This search looks for the share of Co replaced by Ni at which the lattice parameter b of Ti2CoW (P4/mmm) equals 4.4303 Å within 0.0040 Å. Each run is a PET-OMat-S calculation in UPET. The workflow only runs at a fixed set of settings, so I can choose among 0, 33.3, 66.7 and 100 % and no other values.

At 0 %, the first calculation yields 4.3582 Å. Because the first run, at the end of the range, gave a value that was too low, I could only move in one direction. I chose 66.7 % and obtained 4.4053 Å. Moving the same way again, I run at 100 %, since the last step did not go far enough. The result is 4.4286 Å. The value is within the tolerance, which completes the search in three runs.